For Li (bcc), the mean nearest-neighbour distance should come to 3.473 Å, within 0.030 Å. Calculations with PET-OMAD-S in UPET determine the share of Li replaced by Na needed. Calculations are available only at the following settings: 0, 25, 75 and 100 %.

The search begins at 100 %, with a result of 3.611 Å. Starting at an extreme setting gave a value above the target. The remaining candidates therefore all lie on one side, and 25 % is tried next. The result is 3.161 Å.

The last two runs, joined by a straight line, point to about 77 %. The run at 75 %, the nearest setting, gives 3.470 Å. With this value inside the tolerance, no further runs are needed.